Our question: at what strain along [010] under uniaxial stress does the volume per atom of Li2PdO2 (Immm) reach 10.79 Å³, within 0.01 Å³? We answer it with PBE calculations in CP2K 2026.2. The answer must come from the settings we can actually run. Those are -2.25, -1.5, -0.75 and 0 %, and only those.

Run one, at 0 %, gives 10.84 Å³.

Physics tells us that stretching a crystal usually gives it more volume. The value is too high, so we step to -1.5 %. The result is 10.74 Å³.

Fit a straight line to the last two points. The target falls at roughly -0.75 %. So we run at -0.75 %, the nearest setting. We get 10.79 Å³.

That is within the tolerance, so the search ends.